### Share of Sn replaced by Pb as a control on the lattice parameter a of SiGe2Sn (Cm)

We ask at which share of Sn replaced by Pb the lattice parameter a of SiGe2Sn (Cm) reaches 13.647 Å, within 0.010 Å, and answer this with calculations using PET-OMAD-S in UPET. Runs are available at 0, 33.3, 66.7 and 100 % and at no other settings.

At 0 %, the first calculation yields 13.571 Å. With the first run at the edge of the range and its value too low, every remaining candidate lies on one side. The search turns to 66.7 % and obtains 13.722 Å. Drawing a straight line through the two latest results puts the target near 34 %. At 33.3 %, the closest setting on offer, the result is 13.644 Å. This meets the target of 13.647 Å within the tolerance, so no further runs are needed.